# Tuning the volume per atom of BaTiO3 (P4mm) through the biaxial strain in the (001) plane

Which biaxial strain in the (001) plane gives BaTiO3 (P4mm) a volume per atom of 12.67 Å³? We accept any result within 0.01 Å³. To find out, we run PET-OMAD-S calculations in UPET 0.3.1. Keep in mind that only a few settings are available. They are -1, -0.5, 0, +0.5 and +1 %.

We begin at 0 %. The first run gives 12.73 Å³. The current value is too high. Here the physics helps, since stretching a crystal usually gives it more volume. The next setting is therefore −0.5 %. It gives 12.70 Å³.

Let us use a straight line through the last two results. It suggests about −1.00 %. The closest setting we can run is −1 %. The result there is 12.67 Å³. This value lies within the tolerance. The search ends after three runs.